A search among crystals of space group Amm2 for a given effective hole mass

A search was undertaken among 13 crystals of space group Amm2 for an effective hole mass of 0.668 mₑ, within 0.060 mₑ. Candidates are treated individually, with PBEsol in VASP 6.6.1.

For each candidate, the minimum direct gap has been determined in earlier calculations. These values are as follows.

| candidate | minimum direct gap (eV) |
|---|---|
| Mg4Te2SeS | 1.711 |
| PbTiO3 | 2.266 |
| NbInPb2O6 | 2.849 |
| Sc3Al2BN6 | 1.275 |
| BaSiO3 | 3.412 |
| ZrHf3S8 | 0.677 |
| NaCuCl2 | 1.145 |
| Y5GaN6 | 0.751 |
| Ca8Bi3AsO2 | 1.144 |
| TaSn2BiO6 | 2.127 |
| Ag5PS4I2 | 1.311 |
| HfTi3O8 | 3.002 |
| Cs2PdBr3Cl | 1.472 |

Within crystals of space group Amm2, earlier results suggest that the effective hole mass is mostly larger where the minimum direct gap is larger. The candidates are chosen with this in mind.

The first candidate is Ca8Bi3AsO2, whose effective hole mass comes out as 0.211 mₑ.

Because the result is too low, a candidate with a larger minimum direct gap followed, namely Mg4Te2SeS with 1.711 eV. The calculated value is 0.443 mₑ.

The last two results, taken on a straight line, point to a minimum direct gap of approximately 2.261 eV. This is best matched among the remaining crystals by PbTiO3, with 2.266 eV. The result was 0.449 mₑ.

Since the value falls short of the target, the next candidate was chosen with a larger minimum direct gap. This is HfTi3O8, at 3.002 eV, and the result was 1.493 mₑ.

Because the result is too high, a candidate with a smaller minimum direct gap followed, namely NbInPb2O6 with 2.849 eV. The calculated value is 0.692 mₑ.

The result matches the target of 0.668 mₑ, so this is the crystal that was looked for.